### Search for a specified elastic constant C33 in crystals with the wurtzite structure

Using PBEsol in the unnamed plane-wave code, we calculate the elastic constant C33 of 8 crystals with the wurtzite structure one by one until a value of 189.50 GPa, within 10.00 GPa, is found. The mean nearest-neighbour distance of each candidate is known from earlier calculations and is listed below.

\begin{tabular}{lr}
\hline
candidate & mean nearest-neighbour distance (Å) \\
\hline
AlN & 1.892 \\
AlP & 2.366 \\
GaP & 2.352 \\
AlAs & 2.455 \\
InAs & 2.635 \\
InN & 2.156 \\
AcN & 2.517 \\
WN & 1.986 \\
\hline
\end{tabular}

Earlier results for crystals with the wurtzite structure show that those with a larger mean nearest-neighbour distance mostly have a lower elastic constant C33. This guides the choice of candidates.

AcN is calculated first and gives an elastic constant C33 of 82.30 GPa. Since the result falls short of the target, the next candidate has a smaller mean nearest-neighbour distance. This is AlP (2.366 Å), which gives 171.48 GPa. A straight line through the two most recent results meets the target at a mean nearest-neighbour distance near 2.335 Å. The nearest remaining candidate, GaP with 2.352 Å, gives 188.57 GPa. It is the crystal that was looked for, and the search ends here.